### Looking through crystals that contain tantalum for the density of states near the Fermi level we are after

Among 13 crystals that contain tantalum, which one has a density of states near the Fermi level close to 2.09 states/eV per atom? We accept anything within 0.02 states/eV per atom. Each run is an SCAN calculation in VASP 6.6.1. All structures had already been relaxed with r2SCAN. The values here were calculated on those structures. For each candidate, the mean atomic mass is already known. Here it is:

```
candidate,structure,mean atomic mass (u)
TiTaPb2O6,P4/mmm,74
ZrTaNb2N4,Pmm2,64
Sr2TaRuO6,P4/mmm,55
Ta2VRu2N5,P-6m2,69
Ta3Cu4,I4/mmm,114
HfTaSiC,R3m,100
Ta2Si3Ge3C2,R3m,69
Ca2TaSbO6,P4/mmm,48
HfTa2,cubic Laves,180
TaPt4Ge,P-6m2,172
Ta2NbWC4,P-6m2,86
ZrTa3Si4,Pm,93
TaNbN2,Imm2,75
```

Among crystals that contain tantalum, earlier results link the two properties. A higher mean atomic mass mostly comes with a higher density of states near the Fermi level. That guides the next choice.

1. The search begins with Ta2Si3Ge3C2. Its density of states near the Fermi level is 0.48 states/eV per atom.
2. That is too low. So we want a crystal whose mean atomic mass is higher. We take HfTa2, with a mean atomic mass of 180 u. It gives 2.10 states/eV per atom.

That result falls inside the tolerance. The search ends here with this crystal, after two runs.